Using SIESTA with LDA, candidates among 11 crystals of space group P-3m1 are calculated one by one until one has a degree of spin polarisation near the Fermi level of 51.8 %, within 2.0 %. Structures used here were first relaxed at the PBEsol level. The mean atomic mass, already known, is listed for each candidate:

\begin{tabular}{lr}
\hline
candidate & mean atomic mass (u) \\
\hline
Co2Ir & 103 \\
Na2MnN2 & 26 \\
NiIr & 125 \\
Ba2TiMnSe6 & 85 \\
MnFe3Co2 & 57 \\
Cr3NiSb4 & 88 \\
TiNb2O6 & 37 \\
Mg2CuO3 & 27 \\
Ti2CrN3 & 32 \\
MnPdTe2 & 104 \\
CaMn2Sb2 & 79 \\
\hline
\end{tabular}

Choice of candidate uses a trend from earlier results: among crystals of space group P-3m1, those with a higher mean atomic mass mostly have a lower degree of spin polarisation near the Fermi level.

First candidate: MnFe3Co2, with a degree of spin polarisation near the Fermi level of 19.2 %.

The result lies below the target. The next candidate therefore has a lower mean atomic mass: Na2MnN2, at 26 u, which gives 50.5 %.

This is the crystal that was looked for, so the search stops here.